Problem: from 9 crystals that contain copper, find a crystal with a density of 4.7 g/cm³ (tolerance 0.1 g/cm³). The density is computed with PET-OMat-S in UPET for one candidate at a time.

Known mean atomic masses of the candidates:

| candidate | structure | mean atomic mass (u) |
|---|---|---|
| FeCu2Se2S | P3m1 | 62 |
| Ni2Cu3AgSn2 | Pmm2 | 82 |
| YCu | Pnma | 76 |
| MgCu3O4 | Amm2 | 35 |
| Cu3Ag3N2 | P-4m2 | 68 |
| CdCu2SnO4 | P-3m1 | 53 |
| In4Cu3 | I4/mmm | 93 |
| GdInCuO4 | I4mm | 57 |
| Mg2Cu2SnSb | Pmn2_1 | 69 |

Among crystals that contain copper, earlier results show a common trend: the higher the mean atomic mass, the higher the density, in most cases. This trend directs the search.

The calculation for CdCu2SnO4, the first candidate, gives a density of 5.8 g/cm³.

The value is too high. Moving to a lower mean atomic mass, we calculate MgCu3O4, whose mean atomic mass is 35 u, and obtain 4.7 g/cm³.

With a result this close to 4.7 g/cm³, this crystal is the one looked for, and the search is complete.